### A search of crystals that contain zinc for a chosen mean nearest-neighbour distance

The aim is to identify, among 15 crystals that contain zinc, a crystal with a mean nearest-neighbour distance of 2.645 Å within 0.030 Å, calculating the mean nearest-neighbour distance of one candidate after another with revTPSS in VASP 6.6.1. Already known for all of them, the mean atomic mass is shown in the following table.

```
candidate     structure  mean atomic mass (u)
Mg2ZnPd          P4/mmm                  55.1
ZnO         zinc blende                  40.7
SrZnCuGe2         I-4m2                  72.4
ZnAg          CsCl type                  86.6
ZnO            wurtzite                  40.7
MgZn2Hg2S5         Imm2                  71.7
ZnCu          CsCl type                  64.5
SrZn2P2           P-3m1                  56.1
CaZn2As2          P-3m1                  64.1
ZnCdTe2             R3m                 108.2
Ba2ZnTeO6         Fm-3m                  56.4
ZnPbTeSe           P3m1                 119.8
MgZnSe2            P3m1                  61.9
Sr2ZnTeO6         Fm-3m                  46.4
CaZn2N2           P-3m1                  39.8
```

Earlier results for crystals that contain zinc show that those with a higher mean atomic mass mostly have a larger mean nearest-neighbour distance, and this guides the choice of candidates. The first candidate is ZnAg, with a calculated mean nearest-neighbour distance of 2.678 Å. That is too high, so a crystal with a lower mean atomic mass is chosen next: MgZn2Hg2S5, whose mean atomic mass is 71.7 u. It gives 2.399 Å. As the result is too low, the search moves to a higher mean atomic mass and takes SrZnCuGe2 (72.4 u), which comes out at 2.637 Å. This meets the target of 2.645 Å within the tolerance, so this crystal is the match, after three runs.